## Surface energy across films that contain indium: locating a match

Here 10 films that contain indium are searched for a surface energy of 0.594 J/m², within 0.040 J/m². MACE-MPA-0+D3(BJ) runs in MACE take them one after another. Below, the mean nearest-neighbour distance of each candidate, taken from earlier calculations.

| candidate | crystal structure | film | mean nearest-neighbour distance (Å) |
|---|---|---|---|
| Al2InP2N(11-20) | P3m1 | 3.7 Å | 2.12 |
| GaInS3(11-20) | R3c | 9.5 Å | 2.33 |
| MgAlInO4(11-20) | R3m | 8.2 Å | 1.92 |
| Al3In3Sb2AsP3(10-10) | P31m | 6.3 Å | 2.46 |
| AlInAs2(11-20) | R3m | 8.4 Å | 2.49 |
| LiInSe2(010) | Pna2_1 | 8.6 Å | 2.52 |
| Al2In2PN3(010) | Cm | 8.8 Å | 1.98 |
| In2O3(0001) | R-3c | 9.8 Å | 2.10 |
| GaIn2P3(010) | Imm2 | 18.2 Å | 2.44 |
| Al3GaIn2N6(10-10) | P31m | 9.9 Å | 1.91 |

For films that contain indium, a larger mean nearest-neighbour distance has mostly come with a lower surface energy in earlier results, and the choice uses this. To begin, Al3GaIn2N6(10-10) was calculated. It gives 1.837 J/m². The last result is above the target, so the search moves to a larger mean nearest-neighbour distance. LiInSe2(010), with 2.52 Å, gives 0.557 J/m². That matches 0.594 J/m² within the tolerance, so this is the crystal.